The task is to find the biaxial strain in the (010) plane that brings the density of Fe2WMoO8 (P2) to 6.411 g/cm³, within 0.010 g/cm³. Each run is a calculation with PBE in VASP 6.6.1. The calculations are limited to the settings -1.6, -0.8, 0, +0.8 and +1.6 %.

Start with a run at 0 %. This gives 6.456 g/cm³. The value so far is too high. We know that stretching a crystal usually lowers its density. This tells us which side to search. The next setting is +1.6 %, and it gives 6.353 g/cm³. The linear estimate is +0.70 %. Of the available settings, +0.8 % is nearest. It yields 6.406 g/cm³. That is close enough to 6.411 g/cm³. No further run is needed.